## Screening crystals of space group R3m for a target elastic constant C33

Among 12 crystals of space group R3m, we look for one with an elastic constant C33 within 6 GPa of 132 GPa. Calculations with MACE-MPA-0 in MACE 0.3.16 are run for one candidate at a time.

The mean nearest-neighbour distance of the candidates, from earlier calculations, is as follows.

| candidate | mean nearest-neighbour distance (Å) |
|---|---|
| SrHfO2 | 2.140 |
| WGeC2 | 1.980 |
| YNbNi2Sn2 | 2.572 |
| In5B2Sb7 | 2.622 |
| Al3In2As3P2 | 2.454 |
| Hg7Se5S2 | 2.670 |
| Ca2MgZn2O5 | 2.051 |
| Zn2Cd2HgS5 | 2.456 |
| Al2Ga3SbAs4 | 2.491 |
| LuScO3 | 2.096 |
| HfWSnC | 2.372 |
| Ti7VC4 | 2.062 |

For crystals of space group R3m, earlier results show that mean nearest-neighbour distance and elastic constant C33 mostly move in opposite directions: a larger mean nearest-neighbour distance usually means a lower elastic constant C33. The choice follows from this.

Our first choice is LuScO3, and its elastic constant C33 is 229 GPa. The value exceeds the target, which points to a crystal with a larger mean nearest-neighbour distance. Zn2Cd2HgS5 has 2.456 Å, and its calculation gives 104 GPa. The linear estimate from the last two results is a mean nearest-neighbour distance of about 2.375 Å. Of the crystals left, HfWSnC, at 2.372 Å, is nearest, and it gives 255 GPa. A linear estimate based on the last two results points to a mean nearest-neighbour distance of about 2.440 Å. We take Al3In2As3P2, whose mean nearest-neighbour distance of 2.454 Å is closest among those left, and get 133 GPa. This crystal meets the target of 132 GPa within the tolerance, so it is the one we wanted.